## A target substitution energy among sulfur-doped crystals that contain nitrogen

The task is to find, among 8 sulfur-doped crystals that contain nitrogen, a crystal with a substitution energy of 2.95 eV, to within 0.10 eV. Each candidate is calculated separately with SevenNet-0+D3(BJ) in SevenNet. We start from values found in earlier calculations. The following table gives the distance to the site's neighbours for each candidate.

\begin{tabular}{lrrr}
\hline
candidate & crystal structure & defect & mean distance to neighbours (Å) \\
\hline
ZnGeN2 & R3m & S-doped, cell of 28 atoms & 2.3196 \\
Si3N4 & P6\_3/m & S-doped, cell of 28 atoms & 2.1102 \\
Si3Ge3N8 & P-6 & S-doped, cell of 28 atoms & 2.2106 \\
Sn3N4 & P31c & S-doped, cell of 28 atoms & 2.5200 \\
YSc5In2N8 & R3m & S-doped, cell of 48 atoms & 2.5060 \\
Si5GeN8 & Pm & S-doped, cell of 42 atoms & 2.1137 \\
ScAlN2 & C2/m & S-doped, cell of 48 atoms & 2.3603 \\
Y2ScInN4 & P4mm & S-doped, cell of 32 atoms & 2.5351 \\
\hline
\end{tabular}

We can make use of earlier results for sulfur-doped crystals that contain nitrogen. In those, the distance to the site's neighbours and the substitution energy mostly move in opposite directions, so a larger distance to the site's neighbours points to a lower substitution energy.

Our first calculation is for S-doped Si3Ge3N8. The substitution energy is 1.51 eV. That is too low, so next we pick a crystal with a smaller distance to the site's neighbours: S-doped Si3N4, at 2.1102 Å. It gives 3.29 eV. From the last two points, a straight line gives a distance to the site's neighbours of about 2.1294 Å for the target. We pick S-doped Si5GeN8, whose distance to the site's neighbours of 2.1137 Å is nearest, and obtain 2.96 eV. That is close enough to 2.95 eV, and the search ends with this crystal.